Finding the biaxial strain in the (111) plane that gives CoSi2 (fluorite) a target maximum zone-centre phonon frequency without LO shift

Using SevenNet-l3i5 in SevenNet 0.13.0, I searched for the biaxial strain in the (111) plane that gives CoSi2 (fluorite) a maximum zone-centre phonon frequency without LO shift of 302.8 cm⁻¹, within 0.8 cm⁻¹. My calculations cover -1.5, -1, -0.5 and 0 % and nothing else.

My first run is at 0 % and yields 300.4 cm⁻¹. The first run uses the setting at one end of the range and gives a value that is too low. Only settings on one side remain, so -1 % comes next. It gives 308.0 cm⁻¹. The last two runs, joined by a straight line, point to about -0.32 %. I take -0.5 % as the nearest setting and obtain 304.4 cm⁻¹. No setting meets the tolerance. The target of 302.8 cm⁻¹ lies between the results for -0.5 % and 0 %, which are neighbours, but neither is close enough. The closest is -0.5 % with 304.4 cm⁻¹, and a straight line between the two results reaches the target at about -0.30 %.

The table below lists all runs described above, in the order I made them.

```
strain (%)  max. phonon at Γ, no LO shift (cm⁻¹)
0                                          300.4
-1                                         308.0
-0.5                                       304.4
```